There are 9 crystals of space group Cmmm to choose from. The aim is a mean nearest-neighbour distance of 1.96 Å, within 0.01 Å. Candidates are calculated one after the other with PBE+U in Quantum ESPRESSO.

The following table gives one known value per candidate, the mean atomic mass.

| candidate | mean atomic mass (u) |
|---|---|
| HfSiO4 | 45.10 |
| TiSiO4 | 23.32 |
| TiGeO4 | 30.75 |
| SnSiO4 | 35.13 |
| ZrSiO4 | 30.55 |
| HfTiO4 | 48.39 |
| ZrGeO4 | 37.98 |
| HfGeO4 | 52.52 |
| SiGeO4 | 27.45 |

Among crystals of space group Cmmm, a higher mean atomic mass mostly goes with a larger mean nearest-neighbour distance. Earlier results show this. We use it to choose the next candidate.

1. First, TiGeO4 is calculated. Its mean nearest-neighbour distance is 1.93 Å.
2. This is below the target. A higher mean atomic mass should help. SnSiO4 has a mean atomic mass of 35.13 u, and its result is 1.85 Å.
3. With SnSiO4, the value moved the wrong way. The rule of thumb does not hold here. The mean atomic mass alone does not decide the result. We continue. Since the result is too low, the next candidate has a higher mean atomic mass. It is HfGeO4, whose mean atomic mass is 52.52 u. The calculation gives 1.96 Å.

The value meets the target of 1.96 Å. The search ends with this crystal.